**Screening crystals of 5 elements for a target degree of spin polarisation near the Fermi level**

Which of 8 crystals of 5 elements has a degree of spin polarisation near the Fermi level of 69 %, to within 1 %? Each candidate is calculated in turn with LDA in VASP 6.6.1. The crystal structures were relaxed beforehand with r2SCAN.

For each candidate, the mean atomic mass is known in advance:

| candidate | structure | mean atomic mass (u) |
|---|---|---|
| Ba2Fe2Se2Cl2O | I4/mmm | 70.1 |
| Ba2Fe2H2Se2O | I4/mmm | 62.5 |
| Ba2Fe2Se2OF2 | I4/mmm | 66.5 |
| SrCaZrVO6 | F-43m | 36.6 |
| BaSrZrVO6 | F-43m | 46.3 |
| SrZrVPbO6 | F-43m | 53.3 |
| SrMgZrVO6 | F-43m | 35.0 |
| Ba2Fe2Se2Br2O | I4/mmm | 80.0 |

The choice is guided by earlier results for crystals of 5 elements: in these, the degree of spin polarisation near the Fermi level is mostly higher where the mean atomic mass is higher.

The first calculation, for BaSrZrVO6, gives a degree of spin polarisation near the Fermi level of 64 %.

Too low, so SrZrVPbO6 is chosen next for its higher mean atomic mass of 53.3 u. Its result is 69 %.

This is the crystal that matches 69 %, so the search finishes here.